## Tuning the pressure to reach a chosen density in Sc7InN8 (P2/m)

Take Sc7InN8 (P2/m). We change its pressure until the density is 4.943 g/cm³, within 0.010 g/cm³. The calculations are PBE, done in VASP 6.6.1. There are runs at 0, 3, 6 and 12 GPa. Those are the only settings we can use.

We start at 0 GPa. The result is 4.794 g/cm³. The value came out too low. What we know is that pressure raises the density. So 3 GPa is the sensible next step. It gives 4.867 g/cm³. Use the last two points for a linear estimate. That gives about 6.1 GPa. The available setting nearest to it is 6 GPa, with 4.936 g/cm³. That does it. At 6 GPa we get 4.936 g/cm³, which counts as 4.943 g/cm³. We needed three runs.